## Locating the pressure at which NaZnHBr2 (Pmmm) attains a given mean nearest-neighbour distance

At what pressure does the mean nearest-neighbour distance of NaZnHBr2 (Pmmm) reach 2.2957 Å, within 0.0090 Å? We answer this with MACE-MPA-0 calculations in MACE 0.3.16. Runs are limited to 0, 5, 10 and 15 GPa, and no intermediate settings are available.

Starting at 0 GPa, we obtain 2.4429 Å. So far the value is too high. It is known that pressure usually brings the atoms closer together. The search therefore moves to 5 GPa, which gives 2.3539 Å. A straight line through the last two runs reaches the target at about 8.3 GPa. The nearest available setting is 10 GPa, which gives 2.3009 Å. This agrees with the target of 2.2957 Å within the tolerance, and the search ends after three runs.